Among 9 crystals that contain tellurium, one with a band gap of 1.16 eV, within 0.02 eV, is sought. Calculations with B3PW91 in PySCF are run one candidate at a time. The structures used here were relaxed with rev-vdW-DF2 before these calculations were made. The following table lists the candidates with their mean atomic mass, known beforehand.

| candidate | structure | mean atomic mass (u) |
|---|---|---|
| WTe2 | P6_3/mmc | 146 |
| Ge2Sn2TeSe3 | Pm | 93 |
| MoTe2 | P6_3/mmc | 117 |
| NbAlTe4 | I222 | 105 |
| Ge2Sn2TeSeS2 | Pm | 82 |
| Ge2TeSe | Pmc2_1 | 88 |
| Ge2Sn2TeS3 | Pm | 76 |
| Ge4TeSe2S | Pm | 76 |
| Ge2Sn2TeSe2S | Pm | 88 |

For crystals that contain tellurium, earlier results link the mean atomic mass and the band gap. A higher mean atomic mass mostly means a larger band gap. The choice of candidates follows this rule. We start with WTe2, which gives 1.72 eV. This is too high, so the next candidate has a lower mean atomic mass: Ge2Sn2TeSeS2, with 82 u. It gives 1.09 eV. The result is below the target. The next choice is Ge2TeSe, with a higher mean atomic mass of 88 u. It gives 1.17 eV. This matches the target of 1.16 eV. The search stops with this crystal.